Calculations (MACE-MPA-0, MACE 0.3.16) are used to find at which pressure the density of Na9Ga4 (Cmcm) equals 2.338 g/cm³, to within 0.020 g/cm³. Calculations can be carried out at 0, 1, 2 and 3 GPa and at no other settings.

A first run at 3 GPa gives 2.689 g/cm³. Because pressure raises the density, and the value obtained so far is too high, the search was moved to 1 GPa. This run gave 2.476 g/cm³. By a straight line through the two latest results, the target lies at about -0.3 GPa. The run at 0 GPa, nearest to it, gives 2.336 g/cm³. The result lies within the tolerance of the target, so the search was ended after three runs.